## Share of Ga replaced by Al as a means of adjusting the lattice parameter c of Ga3InO6 (R3)

The aim was to find the share of Ga replaced by Al that brings the lattice parameter c of Ga3InO6 (R3) to 13.8246 Å, within 0.0200 Å. The calculations used SevenNet-l3i5 in SevenNet. The accessible settings are restricted to 0, 33.3, 66.7 and 100 %.

We started at 66.7 % and obtained 13.4996 Å.

The result fell short of the target. A second run at 100 % was needed to see which way to move, and it gave 13.4648 Å.

The last step went the wrong way, so the next run was at 0 %, on the other side. It gave 13.8933 Å.

With the target between the results at 0 % and 66.7 %, the next run was placed at 33.3 %. It yielded 13.8113 Å.

This meets the tolerance. In total, the search required four runs.